Finding a crystal with a given Young's modulus among crystals that contain nitrogen

We now ask which of 16 crystals that contain nitrogen has a Young's modulus of 103 GPa, within 10 GPa, calculating the Young's modulus for one candidate at a time with MACE-MPA-0 in MACE.

From earlier calculations we already know the volume per atom of each candidate, as listed in the following table.

| candidate | structure | volume per atom (Å³) |
|---|---|---|
| TiTa2Nb2N5 | C2/m | 10.7 |
| Sc5Al2N7 | I-4m2 | 13.4 |
| Ge3N4 | I-43d | 11.8 |
| ZrHfTi4N6 | Pm | 10.5 |
| ZrTi3CrN5 | I4mm | 10.1 |
| GaIn5As5N | Cm | 26.0 |
| TiNb2CN2 | I4/mmm | 10.7 |
| Ta4Cr2N3 | C2/m | 12.2 |
| Hf4Cr2BN | P-3m1 | 15.8 |
| LaZrN2 | R-3m | 14.7 |
| HfTiNb2N4 | P2/m | 10.8 |
| Al2GaInP2N2 | Pm | 16.2 |
| Fe3ReN | Pm-3m | 10.6 |
| ZrCr4N5 | R-3m | 9.5 |
| YNbN2 | P3m1 | 12.4 |
| HfW5N6 | P-31m | 10.3 |

Our choice is guided by earlier results for crystals that contain nitrogen, in which a larger volume per atom mostly went along with a lower Young's modulus. Beginning with ZrTi3CrN5, we find a Young's modulus of 318 GPa. This is too high, so a crystal with a larger volume per atom is chosen next: Al2GaInP2N2, with a volume per atom of 16.2 Å³. It gives 104 GPa. The result lies close enough to the target of 103 GPa, and this crystal is therefore the one sought.